Our goal here: a density of 2.682 g/cm³ for Na2LiF3 (P-3m1), within 0.008 g/cm³, by choosing the right biaxial strain in the (0001) plane. All runs are done with PET-OMAD-S in UPET. You can pick from -2, -1, 0, +1 and +2 %, and no other settings are possible for the runs.

The first run, at +1 %, gives 2.723 g/cm³. A value that is too high has to be corrected, and because stretching a crystal usually lowers its density, the correction means going to +2 %. That run gives 2.685 g/cm³. This is within the tolerance of the target, so the search stops here.